# Determination of the strain along [110] under uniaxial stress yielding a specified volume per atom for HfO2 (P4_2/nmc)

The question is at which strain along [110] under uniaxial stress the volume per atom of HfO2 (P4_2/nmc) comes to 10.87 Å³, within 0.01 Å³. It was answered by calculations with r2SCAN using VASP 6.6.1. No settings other than -1, 0, +1 and +2 % can be used in the calculations.

A first run was made at 0 % and gave 10.93 Å³. The result up to this point was too high. This, together with the fact that stretching a crystal usually gives it more volume, led to -1 % being calculated next, and 10.87 Å³ was obtained. With this, the target was reached to within the tolerance after two runs in total.